The question is which pressure brings the band gap of RbPbBr3 (cubic perovskite) to 1.09 eV, within 0.05 eV. Each run uses PBE in Quantum ESPRESSO. Only the settings 0, 2, 4 and 6 GPa are available for runs.

The search starts at 0 GPa and gets 1.77 eV.
The first run used the extreme setting and gave a value that is too high, so only settings on one side remain. The next is 2 GPa, which gives 1.43 eV.
The last two runs, joined by a straight line, point to about 4.0 GPa. 4 GPa is the closest available and gives 1.12 eV.
That meets the target of 1.09 eV within tolerance. The search stops here, after three runs.